We screen 10 crystals of space group R3m that contain carbon for a Fermi velocity of 3.45 ×10⁵ m/s, within 0.04 ×10⁵ m/s, calculating one candidate after another with LDA in SIESTA 5.4.2. The crystal structures were relaxed beforehand with r2SCAN.

Known values of the mean atomic mass for the candidates:

| candidate | mean atomic mass (u) |
|---|---|
| WSiC2 | 59.0 |
| NbSiC2 | 36.3 |
| TiWSiC | 68.0 |
| HfWSiC | 100.6 |
| TaWSiC | 101.2 |
| NbMoSiC | 57.2 |
| VSiC2 | 25.8 |
| MoSiC2 | 37.0 |
| TiMoCN | 42.5 |
| NbWSiC | 79.2 |

For crystals of space group R3m that contain carbon, earlier results show mean atomic masses and Fermi velocities rising together in most cases, and the choice of candidates follows this.

First, HfWSiC is calculated: 3.64 ×10⁵ m/s. Since the value exceeds the target, NbWSiC follows, with a lower mean atomic mass (79.2 u) and a result of 3.85 ×10⁵ m/s. The rule of thumb fails for NbWSiC, whose result moved away from the target. So the mean atomic mass alone does not determine the outcome. The search continues. Since the value exceeds the target, TiWSiC follows, with a lower mean atomic mass (68.0 u) and a result of 3.78 ×10⁵ m/s. To lower the result, NbMoSiC is chosen for its lower mean atomic mass of 57.2 u. It gives 3.46 ×10⁵ m/s. With the target of 3.45 ×10⁵ m/s met within tolerance, this crystal ends the search. In total, four runs were made.